At which biaxial strain in the (001) plane does the volume per atom of Pd (fcc) reach 14.33 Å³, within 0.01 Å³? This is answered here by calculations with PBEsol in the unnamed plane-wave code. The runs were limited to -3, -2, -1 and 0 %, and any answer has to be chosen from among these settings.

The first run, at 0 %, gives 14.56 Å³.

The value so far is too high. Since stretching a crystal usually gives it more volume, the next setting to try is -1 %, which gives 14.48 Å³.

The last two results, joined by a straight line, reach the target at about -2.9 %. Taking the nearest available setting, -3 %, gives 14.33 Å³.

This is close enough to 14.33 Å³ to stop, after three runs in total.